# Selection from films that contain oxygen by electron affinity

Among 11 films that contain oxygen, one with an electron affinity of 6.616 eV, within 0.100 eV, was sought. Each candidate was calculated in turn with WC in Quantum ESPRESSO. Relaxation of the structures had been done with PBE, ahead of the calculations listed here. For each candidate the band gap was known from earlier calculations, as listed in the following table.

```
candidate       crystal structure                     film  band gap (eV)
ZnCdO2(11-20)                P3m1                    6.9 Å            0.9
Zr3Sn2O10(100)                  –   9 Å, Sn at the surface            0.6
ZrO2(100)                       –   9 Å, Zr at the surface            2.9
Y2Si2SeO6(110)                  –  11 Å, Se at the surface            3.8
Lu2O3(0001)                     –   12 Å, O at the surface            3.8
Zr3Ti2O10(100)                  –   9 Å, Ti at the surface            1.7
NaInO2(10-10)                R-3m                    5.7 Å            0.7
Y2Si2O7(110)                    –   11 Å, O at the surface            4.2
TiO2(100)                    C2/m                   17.6 Å            2.7
GeO2(100)                  rutile                   11.2 Å            1.7
AlPO4(001)                   P2_1                    9.0 Å            3.7
```

Previous results for films that contain oxygen indicated that the electron affinity mostly fell as the band gap rose, those with a larger band gap having a smaller electron affinity. The search followed this.

For AlPO4(001), the first candidate, the electron affinity came out as 4.107 eV. Since the value fell short of the target, GeO2(100), with its smaller band gap of 1.7 eV, was taken next, giving 6.609 eV. That result was within the tolerance, and the search among the crystals ended with this one.